## Finding the uniaxial strain along x at which MoSi2 (I4/mmm) reaches a target pressure

At which uniaxial strain along x does the pressure of MoSi2 (I4/mmm) reach −1.1 GPa, within 0.4 GPa? I answer this with PBEsol calculations in the unnamed plane-wave code. The settings I can compute are limited to -3, -2.5, -2, -1.5, -1, -0.5, +0.5, +1, +1.5, +2, +2.5 and +3 %.

At +2 %, the result is −4.0 GPa. Result so far: too low. It is known that stretching a crystal lowers the pressure in it, which points to +1 %. That run gives −2.0 GPa. Fitting a straight line to the last two runs, I expect the target near +0.55 %. The run at +0.5 %, the nearest option, gives −1.0 GPa. That is within the tolerance, so the search ends here.